Search over strain along [111] under uniaxial stress for a set minimum direct gap of BeS (zinc blende)

Aim: find the strain along [111] under uniaxial stress at which BeS (zinc blende) has a minimum direct gap of 5.1 eV (tolerance 0.1 eV). Method: PBEsol, run in VASP 6.6.1. The available settings are 0, +0.8, +1.6 and +2.4 %. No runs are possible between or beyond them.

First run at 0 %: 5.6 eV.

An end setting was used first and its value is too high. Only one side is left to search, and +1.6 % comes next, with 5.3 eV.

The last two runs, joined by a straight line, meet the target at roughly +2.67 %. Using +2.4 %, the nearest available, gives 5.1 eV.

This is close enough to 5.1 eV, so the search ends here, after three runs.